A target band gap of 2.04 eV, with a tolerance of 0.01 eV, is set for GaN (wurtzite). The required pressure is located by calculations with WC in FLEUR MaX-R8.1. The calculations were performed on structures relaxed in advance with PBEsol. The available settings are limited to 0, 2.5, 5 and 7.5 GPa.

The search is started at 7.5 GPa, where 2.12 eV is obtained.

The first run was made at one end of the available settings, and its value was too high. Only settings on one side remain, so 5 GPa was run next. It gave 2.04 eV. The result is close enough to 2.04 eV, so the search is ended. In total, two runs were made.